## Crystals that contain sulfur: crystal with a given band gap

Target: a band gap of 2.15 eV within 0.03 eV. Candidates: 14 crystals that contain sulfur. Calculations: HSE06@PBE, GPAW, one at a time. Before these calculations, the structures had been relaxed with r2SCAN+D3(BJ). Candidates and their known mean atomic mass:

```
candidate          mean atomic mass (u)
Sn3Se5S (Cm)                      87.01
ZrPtSe2S2 (Pm)                    84.73
Sn3Se4S2 (P3m1)                   81.79
ZrHfSe3S (Cm)                     89.78
ZrS3 (P2_1/m)                     46.85
WMoSeS3 (P3m1)                    75.82
AlGa4InSe3S3 (Cm)                 62.82
Ga4In2Se3S3 (Cm)                  70.14
SI (Aea2)                         79.48
PtSn2S6 (C2/m)                    69.43
ZrHf2Se5S (Cm)                    97.24
Al4Se3S (Cm)                      47.11
Pt2SnS6 (P-31m)                   77.91
HfSeS (P-3m1)                     96.51
```

Earlier results for crystals that contain sulfur show that those with a higher mean atomic mass mostly have a smaller band gap. This guides the choice among the candidates. Run 1, Ga4In2Se3S3: 1.73 eV. Since the last result is too low, the next candidate has a lower mean atomic mass: ZrS3, at 46.85 u, giving 2.15 eV. This meets the target of 2.15 eV, so the search ends with this crystal.